Target: a minimum direct gap of 0.73 eV within 0.06 eV for SiGe3 (P6_3mc). Variable: thickness of a hydrogen-capped film with (10-10) faces. Calculations: WC, SIESTA 5.4.2. The crystal structures were relaxed beforehand with LDA. Only the settings 3.4, 6.8, 10.2 and 13.6 Å are available for calculation.

Run 1 (10.2 Å): 0.89 eV. Since the value is too high and one run cannot show the direction, the next run is at 13.6 Å. It gives 0.70 eV. This is close enough to the target, and the search ends here after two runs.